### Finding the biaxial strain in the (001) plane that gives CoNiSiSn (P4mm) a target Fermi velocity

The question here is at which biaxial strain in the (001) plane the Fermi velocity of CoNiSiSn (P4mm) reaches 3.640 ×10⁵ m/s, within 0.005 ×10⁵ m/s, and we answer it with r2SCAN calculations in VASP. Runs are only possible at the following settings: -1.5, -1, -0.5 and 0 %.

The first run, at 0 %, gives 3.545 ×10⁵ m/s. Since the extreme setting we began with gave a value that was too low, the search could only proceed in one direction. Running -1 % next gave 3.603 ×10⁵ m/s. A straight line through the last two runs reaches the target at about -1.64 %. The nearest available setting is -1.5 %, and it gives 3.637 ×10⁵ m/s. This meets the tolerance, and the search is finished.